## Selecting from crystals that contain cadmium by minimum direct gap

The aim was to find, among 13 crystals that contain cadmium, a crystal with a minimum direct gap of 3.6 eV within 0.1 eV. Calculations used r2SCAN+rVV10 in VASP 6.6.1, one candidate after another. Before these calculations, the structures were relaxed with PBEsol.

The table lists the mean atomic mass of each candidate, which was already known.

| candidate | structure | mean atomic mass (u) |
|---|---|---|
| Cd4Te3Se | Pm | 113.93 |
| MgCdGe2O4 | R3m | 43.25 |
| MgAlGa3CdO8 | R3m | 35.78 |
| K2CdHgCl6 | P4/mmm | 60.39 |
| Zn2CdO3 | Cm | 48.53 |
| CdZnS2 | R3m | 60.48 |
| MgAl4CdO8 | F-43m | 26.62 |
| Ga2CdTe4 | I-4 | 108.89 |
| MgScGa3CdO8 | R3m | 37.06 |
| Cd2HgS3 | I-4m2 | 86.93 |
| Cd2As2O7 | C2/m | 44.24 |
| SrCd2As2 | P-3m1 | 92.46 |
| MgZn2CdO4 | R3m | 41.43 |

The choice of candidates followed a trend from earlier results for crystals that contain cadmium. In these, the minimum direct gap mostly falls as the mean atomic mass rises.

The first calculation, for MgScGa3CdO8, gives 3.0 eV. The value is too low. The next candidate, MgAl4CdO8, has a lower mean atomic mass of 26.62 u and gives 4.2 eV. A straight line through the last two results points to a mean atomic mass near 31.84 u. The nearest candidate left is MgAlGa3CdO8 (35.78 u), and it gives 3.1 eV. The search ends here with no result. The mean atomic mass sought lies between 26.62 u and 35.78 u, as follows from the computed values and the search rule. None of the uncomputed candidates falls in this window. The closest result remains that of MgAlGa3CdO8, at 3.1 eV, against a target of 3.6 eV.